For Ba3Ti2TaO9 (P4/mmm), we search for the pressure that gives a density of 6.767 g/cm³, with a tolerance of 0.020 g/cm³. The calculations use SevenNet-0 in SevenNet. You can pick from 0, 3, 6 and 9 GPa, and no other settings are possible for the runs.

Starting at 9 GPa, we obtain 7.165 g/cm³.

It helps to remember that pressure raises the density. Our value is too high, so 6 GPa is the next setting on the right side, and it gives 7.051 g/cm³.

The linear estimate from the last two runs is about -1.5 GPa. At 0 GPa, the nearest available setting, we get 6.777 g/cm³.

This is within the tolerance of the target, so the search stops here.

The table below lists every run described above, in the order in which it was made.

```
pressure (GPa)	density (g/cm³)
9	7.165
6	7.051
0	6.777
```